I tried to determine the share of Al replaced by Ga at which Al2Ru (Fddd) reaches a lattice parameter b of 8.02 Å, allowing a deviation of 0.01 Å. All runs were done with TM in VASP. Only 0, 25, 50 and 75 % could be used as settings in my runs.

For a starting point I chose 25 %. This gave 7.99 Å. The first result was too low. To see which direction would bring it up, I also calculated at 75 % and got 8.07 Å. A linear estimate from the last two runs put the target at about 44 %. I could not use that value exactly, so I ran 50 % instead and obtained 8.02 Å. Since this lies within the tolerance, I took it as the final result and stopped.